The workflow varies the strain along [010] under uniaxial stress for Al4AsP3 (Cm). It stops when the calculated mean nearest-neighbour distance is within 0.0008 Å of 2.3681 Å. All runs use r2SCAN in VASP 6.6.1. Only the settings -3.6, -2.4, -1.2 and 0 % are available for runs.

Run one uses -1.2 %. It yields 2.3737 Å.

The value so far is too high. Since stretching a crystal usually moves its atoms apart, the next setting is taken from the side this points to. That setting is -3.6 %. It gives 2.3604 Å.

The linear estimate through the two latest points is -2.2 %. Rounded to an available setting, this is -2.4 %. The calculation there gives 2.3677 Å.

This value lies within the tolerance. The search is complete after three runs.